The task: find which of 8 crystals of space group R-3m reaches a density of 7.1 g/cm³, within 0.2 g/cm³, calculating one candidate at a time with r2SCAN in VASP 6.6.1. Each candidate comes with a known mean atomic mass, listed below.

| candidate | mean atomic mass (u) |
|---|---|
| KTaO3 | 53.61 |
| Mg | 24.30 |
| Na2ICl | 52.08 |
| SnO2 | 50.24 |
| Na2IF | 47.97 |
| Pb | 207.20 |
| Cu | 63.55 |
| B6As | 19.97 |

The choice is guided by earlier results for crystals of space group R-3m: where the mean atomic mass is higher, the density is mostly higher as well. The first candidate is B6As, with a density of 3.6 g/cm³. The value is too low, so Cu is tried next for its higher mean atomic mass of 63.55 u. It gives 9.2 g/cm³. A linear estimate from the last two results points to a mean atomic mass of about 47.21 u. The nearest remaining candidate is Na2IF, at 47.97 u, which gives 3.6 g/cm³. By a straight line through the last two points, the target lies at a mean atomic mass near 57.71 u. The closest candidate left, KTaO3 at 53.61 u, yields 7.0 g/cm³. This is the crystal that was looked for, and the search ends.